To find the pressure at which LiC (Immm) attains a density of 1.542 g/cm³, within 0.010 g/cm³, we performed a series of r2SCAN calculations with GPAW 26.7.0. Since runs are possible only at 0, 2, 4 and 8 GPa, the answer is restricted to these values.

The search started from 0 GPa, which gives a value of 1.336 g/cm³. It is known that pressure raises the density. As the current result was too low, this pointed to 2 GPa as the next setting, and the run there gave 1.397 g/cm³. Drawing a straight line through the last two points suggests that the target is reached at roughly 6.8 GPa. At the nearest available setting, 8 GPa, the calculation yields 1.544 g/cm³. The run at 8 GPa meets the target with a value of 1.544 g/cm³, concluding the search after three runs.

The table below lists all of the runs described above in the order in which they were performed.

```
pressure (GPa)  density (g/cm³)
0                         1.336
2                         1.397
8                         1.544
```